The search looks among 10 crystals that contain gold for one with a shear modulus of 12 GPa, within 2 GPa. Each candidate is calculated in turn with PBEsol in Quantum ESPRESSO.

The table lists the candidates with their volume per atom. The values come from earlier calculations.

```
candidate              volume per atom (Å³)
RbK2AuO (P4/mmm)                     29.412
Co3Au (Cu3Au type)                   12.127
TiAlAu (half-Heusler)                18.320
Sc3AuRh2 (P-3m1)                     17.106
NiAu3 (Cu3Au type)                   15.368
Au3Pt (Cu3Au type)                   16.410
Ca2AuP (Heusler)                     21.801
AuI (zinc blende)                    32.287
ZrInAu2 (Heusler)                    18.895
ZrAu2 (I4/mmm)                       18.213
```

The search was guided by earlier results for crystals that contain gold. In these, the shear modulus is mostly lower where the volume per atom is larger. The first candidate is ZrAu2. Its shear modulus is 36 GPa. The result is above the target. So the next candidate has a larger volume per atom: Ca2AuP, at 21.801 Å³. It gives 35 GPa. The value is too high. The search moves to a larger volume per atom. RbK2AuO, with 29.412 Å³, gives 12 GPa. This is the crystal that was looked for. No further crystals were checked.